# Matching a wanted minimum direct gap in Al3InN4 (P6_3mc) by changing the biaxial strain in the (0001) plane

The question is at which biaxial strain in the (0001) plane the minimum direct gap of Al3InN4 (P6_3mc) reaches 2.50 eV, within 0.02 eV. I answer it with PBEsol calculations in SIESTA. The available runs cover 0, +1, +2 and +3 %, with nothing in between.

Starting at 0 %, I get a value of 2.77 eV.

The first run was made at an extreme of the available settings, and the value obtained was too high. Only the settings on one side therefore remain, and +2 % is taken next. It gives 2.51 eV.

That is within the tolerance, and the search stops here.